## Targeting a given Debye temperature within crystals that contain aluminium

Calculations with EAM in LAMMPS were performed for one candidate at a time, to identify which of 15 crystals that contain aluminium has a Debye temperature of 493 K within 10 K. Known values of the mean atomic mass for the candidates are as follows.

```
candidate           mean atomic mass (u)
TiAlCu (Imma)                       46.1
TiAlAg6 (Pmm2)                      90.3
Al3CoNi (R3m)                       39.7
AlNi (P4/mmm)                       42.8
ZrAlFe4 (Pmma)                      56.9
AlW2Mo (Imm2)                      122.7
AlNi6Pt (P4/mmm)                    71.8
Al12AgAu3 (Im-3m)                   63.9
AlCu3Ag (R3m)                       65.1
AlCuPt6 (P4/mmm)                   157.6
AlCuPt2 (I-4m2)                    120.2
Al3Ni (Cu3Au type)                  34.9
TiAl2Cu (R3m)                       41.3
AlCu2Ag2 (Immm)                     74.0
AlAg3 (Cu3Au type)                  87.6
```

Within crystals that contain aluminium, earlier results link a higher mean atomic mass to a lower Debye temperature in most cases. The candidates were chosen on this basis.

The search starts with AlCuPt6, which gives 267 K. The result is too low. The next candidate, AlCu2Ag2, has a lower mean atomic mass (74.0 u) and gives 269 K. Since the value falls short of the target, Al3Ni was taken next because of its lower mean atomic mass of 34.9 u. The result is 555 K. The linear estimate from the last two results is a mean atomic mass of about 43.4 u. The closest remaining candidate is AlNi, with 42.8 u, and it yields 487 K. The result matches the target of 493 K within the tolerance, so this is the crystal sought.